For Cu (hcp), the pressure giving a maximum zone-centre phonon frequency without LO shift of 281.1 cm⁻¹, with a tolerance of 2.0 cm⁻¹, was searched for. The calculations were carried out at the PBEsol level using GPAW. Calculations can be performed only at the following settings: 0, 3, 6 and 9 GPa.

Initially, 3 GPa was used, and 272.0 cm⁻¹ was obtained. The first value lies below the target. To establish which way to proceed, a second run was carried out at 0 GPa. The result was 261.0 cm⁻¹. A straight line through the last two runs reaches the target at about 5.5 GPa. The nearest available setting, 6 GPa, was used next and gave 282.2 cm⁻¹. The tolerance is met, and the search is concluded with three runs in total.